Question: at what strain along [100] under uniaxial stress does the transverse strain of TaW (Cmmm) reach -0.484 %, within 0.100 %? I answered this with RPBE calculations in Quantum ESPRESSO 7.5. Only -3, -1.5, +1.5 and +3 % can be run, and nothing in between.

At -1.5 % the result is 0.547 %. Current result: too high. A crystal that is stretched in one direction usually shrinks across it, so the correction points one way, and +3 % is the next run. It gives -0.979 %. Fitting a line through the last two results puts the target near +1.5 %. I ran the nearest setting, +1.5 %: -0.514 %. This meets the target within the tolerance. Total: three runs.